The question here is which of 14 crystals of space group C2/m that contain germanium has a mean nearest-neighbour distance of 2.60 Å, within 0.04 Å. The mean nearest-neighbour distance is calculated one candidate at a time with PBEsol in VASP 6.6.1.

Before the search starts, the mean atomic mass of each candidate is known. The values are given below.

| candidate | mean atomic mass (u) |
|---|---|
| Ge3Sn2Te5 | 109.3 |
| Li4HgGeO4 | 36.5 |
| Zn2Ge3 | 69.7 |
| SiGe3O8 | 31.2 |
| HfSi2GeO8 | 36.3 |
| Cd2Ge3 | 88.5 |
| Li2MgGeO4 | 21.9 |
| Ga2In2GeO8 | 43.8 |
| Si7Ge | 33.7 |
| Mg4ZrGeO8 | 27.8 |
| SrScFe4Ge4 | 64.6 |
| SiGeSn2O8 | 38.8 |
| Hf4SiGeN8 | 66.2 |
| Ti2SiGe | 49.1 |

Among crystals of space group C2/m that contain germanium, a higher mean atomic mass has mostly been found together with a larger mean nearest-neighbour distance in earlier results, so this helped decide which candidate to try next.

For the first candidate, Li4HgGeO4, the calculated mean nearest-neighbour distance is 1.93 Å.

The result lies below the target, so Zn2Ge3 is tried next, as its mean atomic mass is higher (69.7 u). It gives 2.61 Å.

Since this lies within the tolerance, this crystal is the one being searched for.